## Which value of the pressure gives TiNbO4 (P-4m2) the required density

Here is a search problem. For TiNbO4 (P-4m2), at which pressure does the density come to 5.41 g/cm³ within 0.01 g/cm³? The runs use PET-OMat-S in UPET. For this exercise, a calculation can be done at 0, 1.5, 3 and 6 GPa, but not in between or beyond these values.

We start at 0 GPa. The result is 5.37 g/cm³.

The current value is too low, and pressure raises the density. Both together point to 3 GPa as the next setting. Running it gives 5.46 g/cm³.

A straight line through the last two runs reaches the target at about 1.3 GPa. The nearest available setting is 1.5 GPa, and it gives 5.42 g/cm³.

That is within the tolerance of the target, so no further runs are needed.

The runs described above are summarised below, from first to last.

\begin{tabular}{lr}
\hline
pressure (GPa) & density (g/cm³) \\
\hline
0 & 5.37 \\
3 & 5.46 \\
1.5 & 5.42 \\
\hline
\end{tabular}